**Search for the share of Nb replaced by Ta that yields a specified lattice parameter a in NbC (rock salt)**

The aim is to identify the share of Nb replaced by Ta for which the lattice parameter a of NbC (rock salt) equals 4.4401 Å to within 0.0006 Å. This is addressed by calculations with UPET at the PET-OMAD-S level. Runs are possible at 0, 25, 50, 75 and 100 % only, and no other settings were considered.

The first calculation, at 0 %, gives 4.4520 Å. Since the value at the extreme setting used first was too high, the search was continued on the only remaining side, with 50 %. A value of 4.4454 Å was obtained. The straight line through the two latest values crosses the target at roughly 90 %. Accordingly, 100 % is chosen as the nearest available setting, and 4.4400 Å is obtained. This is within the tolerance of the target, 4.4401 Å, and the search was ended after three runs.